**Looking through crystals of four elements for the right density**

The search ran over 10 crystals of four elements, looking for a density of 5.418 g/cm³ within 0.100 g/cm³. Candidates were calculated one after another with PBEsol in VASP 6.6.1.

This was the mean atomic mass we already knew for each candidate:

| candidate | structure | mean atomic mass (u) |
|---|---|---|
| Hf2TaW2C5 | C2/m | 97 |
| Li4Nb4SO7 | Cm | 34 |
| YSc2In2N5 | R3m | 48 |
| ScAl2In3N6 | P31m | 44 |
| K2LiMnF6 | Fm-3m | 25 |
| InB2SbP2 | P3m1 | 53 |
| GaInSiO4 | C2/m | 40 |
| Sc3Zn2GaO8 | R-3m | 33 |
| Ba3ZrPb2O9 | P4/mmm | 71 |
| GeSb2Te2Se2 | R3m | 104 |

Earlier results for crystals of four elements showed that those with a higher mean atomic mass mostly had a higher density. We used that to guide the choice.

The first candidate was YSc2In2N5, and its density came out as 6.434 g/cm³.

The value was too high. Next came GaInSiO4, a crystal with a lower mean atomic mass (40 u), and it gave 4.566 g/cm³.

Joining the last two results with a straight line, we put the target at a mean atomic mass of roughly 44 u. We took ScAl2In3N6, the closest one left at 44 u, and got 5.414 g/cm³.

So this was the crystal we had been looking for.